Search over biaxial strain in the (001) plane for a chosen minimum direct gap of GaIn2Cu3Se6 (P-4m2)

The question is which biaxial strain in the (001) plane brings the minimum direct gap of GaIn2Cu3Se6 (P-4m2) to 1.41 eV, within 0.01 eV. Each run uses PBE0 in VASP. The geometries come from an earlier relaxation with PBEsol. Available settings for runs: -1, -0.5, 0, +0.5 and +1 %, and none in between.

The first run, at 0 %, gives 1.45 eV. The value exceeds the target, and the right direction is not yet clear. At −0.5 %, the result is 1.50 eV. On a straight line through the last two points, the target lies at about +0.40 %. A run at the nearest setting, +0.5 %, gives 1.40 eV. This is within tolerance of the target, 1.41 eV, and the search ends after three runs.